# Selecting a crystal by transverse speed of sound from crystals that contain phosphorus

The question here is which of 14 crystals that contain phosphorus has a transverse speed of sound of 3.44 km/s, within 0.08 km/s. I calculated the transverse speed of sound for one candidate at a time with LDA in CP2K.

For each candidate, the mean nearest-neighbour distance was already available from earlier calculations. These values are as follows.

```
candidate    structure  mean nearest-neighbour distance (Å)
Al4AsP3           Amm2                                2.361
Al2GaIn3P6        P3m1                                2.409
In2SbP            R-3m                                2.795
Al7AsP6            R3m                                2.355
Al2InSbP2        I-4m2                                2.452
GaP           wurtzite                                2.337
AlGaAsP     I2_12_12_1                                2.377
AlIn4AsP4         Imm2                                2.491
AsPTe2Se           R3m                                2.731
AlGa3P4          P-4m2                                2.342
Al3As2P           Imm2                                2.382
ZnP4            P2_1/c                                2.224
Ga3Sb2P           Imm2                                2.438
Al2InAsP2         P3m1                                2.411
```

Among crystals that contain phosphorus, a larger mean nearest-neighbour distance has mostly gone with a lower transverse speed of sound in earlier results. This guided the choice of candidates. I began with AlIn4AsP4, which gave 2.73 km/s. As the result was below the target, the next candidate needed a smaller mean nearest-neighbour distance. GaP, with 2.337 Å, gave 3.62 km/s. A straight line through the last two results put the target at a mean nearest-neighbour distance of about 2.368 Å. Of the remaining candidates, Al4AsP3 came nearest (2.361 Å) and gave 4.13 km/s. Contrary to the rule, Al4AsP3 took the value further from the target, which shows that the mean nearest-neighbour distance alone does not decide. With the result too high, a larger mean nearest-neighbour distance was called for, and Al2InSbP2 (2.452 Å) came next, giving 3.06 km/s. I estimated the required mean nearest-neighbour distance at about 2.420 Å with a straight line through the last two points. Al2InAsP2, at 2.411 Å, was the closest match left and gave 3.26 km/s. From the last two results, a linear estimate pointed to a mean nearest-neighbour distance of about 2.374 Å. Among the remaining candidates, AlGaAsP was closest, with 2.377 Å, and its result was 3.47 km/s. With this result inside the tolerance, this crystal is the one sought, found after six runs.